Which of 11 indium-doped crystals had a change in volume per atom of 2.071 %, within 0.060 %? The change in volume per atom was calculated for one candidate at a time with PET-OMat-S+D3(BJ) in UPET.

The distance to the site's neighbours of the candidates had been calculated before, and the values appear in the table below.

```
candidate,crystal structure,defect,mean distance to neighbours (Å)
CdTe,wurtzite,"In-doped, cell of 36 atoms",2.835
Si3N4,I-43d,"In-doped, cell of 28 atoms",2.072
HfTiO4,I-4m2,"In-doped, cell of 30 atoms",2.154
Zn6SeS5,P3m1,"In-doped, cell of 36 atoms",2.526
Mo4SeS7,P3m1,"In-doped, cell of 48 atoms",2.621
BaTiO3,R3m,"In-doped, cell of 35 atoms",2.144
Zn5CdS6,P3m1,"In-doped, cell of 36 atoms",2.500
MgCd2S3,P6_3mc,"In-doped, cell of 36 atoms",2.511
MgZnGeSnO6,R3,"In-doped, cell of 40 atoms",2.183
Al5B2As5P2,R3m,"In-doped, cell of 42 atoms",2.542
MgGa2GeN4,Pmm2,"In-doped, +2% biaxial strain in the (001) plane, cell of 32 atoms",2.131
```

For indium-doped crystals, earlier results suggested that a larger distance to the site's neighbours usually meant a smaller change in volume per atom, so the search followed that lead. The search began with In-doped CdTe, which gave 0.521 %. With the result too low, the next pick was In-doped MgCd2S3, whose distance to the site's neighbours was smaller at 2.511 Å. It gave 0.371 %. Contrary to the rule of thumb, In-doped MgCd2S3 took the value further from the target. The distance to the site's neighbours alone did not decide the outcome, and the search continued. Since the value was below the target, In-doped HfTiO4 was tried next, with a smaller distance to the site's neighbours of 2.154 Å. The result was 1.091 %. The value was too low, pointing to a smaller distance to the site's neighbours. The next candidate, In-doped MgGa2GeN4 with 2.131 Å, gave 2.071 %. This crystal met the target, and the search ended there.